This section reports on a search among 12 crystals of four elements for one with a volume per atom of 15.082 Å³, with a tolerance of 0.700 Å³. Each candidate is calculated in turn with PBEsol in VASP. The known values of mean atomic mass for the candidates are collected in the table below.

| candidate | structure | mean atomic mass (u) |
|---|---|---|
| AlIn3C2O2 | P3m1 | 53 |
| Zr3HfWC5 | R3m | 70 |
| AlGa4InP6 | R3 | 51 |
| NaAuB2Te4 | I422 | 94 |
| Al2Ga2Bi2Se9 | Pbam | 88 |
| ZrNbSiGe | Pmmm | 71 |
| Hf4Nb2C3N3 | Pm | 81 |
| HfNbPb2O6 | R3m | 78 |
| AlInSbAs | P-4m2 | 85 |
| TiSn3Se4S4 | R3m | 71 |
| MnHgSeS | Cm | 92 |
| Cs2TlBiCl6 | Fm-3m | 89 |

Earlier results for crystals of four elements show that those with a higher mean atomic mass mostly have a larger volume per atom, and this guides the choice of candidates.

The first candidate is AlInSbAs, whose volume per atom comes out as 28.548 Å³. The last result is too high, so a crystal with a lower mean atomic mass was taken next: AlIn3C2O2, with a mean atomic mass of 53 u. It gave 15.252 Å³. This crystal is therefore the one sought, and the search is concluded after two runs.